## GeSe (single layer): ionisation energy controlled by biaxial strain in its plane

We sought the biaxial strain in its plane at which the ionisation energy of GeSe (single layer) reaches 4.48 eV within 0.01 eV, using LDA calculations in CP2K 2026.2. Calculations are available only at the following settings: 0, +0.5, +1 and +1.5 %.

The first setting, +1.5 %, gives a value of 4.64 eV. Since the initial calculation was performed at the extreme setting and already exceeded the target, the search could continue in one direction only. The setting +0.5 % was examined next and yielded 4.48 eV. The tolerance is thus satisfied, and the search terminates after two runs.